## A target band gap among crystals of two elements

We now seek, among 10 crystals of two elements, a crystal with a band gap of 5.65 eV, allowing 0.10 eV. The band gap is obtained with PBEsol in Quantum ESPRESSO for one candidate after another. The structures used here are not relaxed with the present method but had been relaxed earlier with LDA. Before any calculation, we have the mean atomic mass of each candidate, as listed below.

```
candidate    structure  mean atomic mass (u)
NbRe5             Cmmm                170.66
ZrSi              Cmmm                 59.65
Sn3N4           P6_3/m                 58.88
Nb5P6         P6_3/mcm                 59.12
SnC        zinc blende                 65.36
VN         zinc blende                 32.47
GeO2            P6_222                 34.88
SnO2            rutile                 50.24
Zr2Cu           I4/mmm                 82.00
SiO2            C222_1                 20.03
```

Within crystals of two elements, earlier results show a higher mean atomic mass mostly paired with a smaller band gap, and this is what guides the choice here.

1. The first candidate is Nb5P6, whose band gap comes out as 0.00 eV.
2. The value falls short, so we pick SiO2, whose mean atomic mass is lower at 20.03 u. It yields 5.69 eV.

This crystal satisfies the search, which ends here after two runs.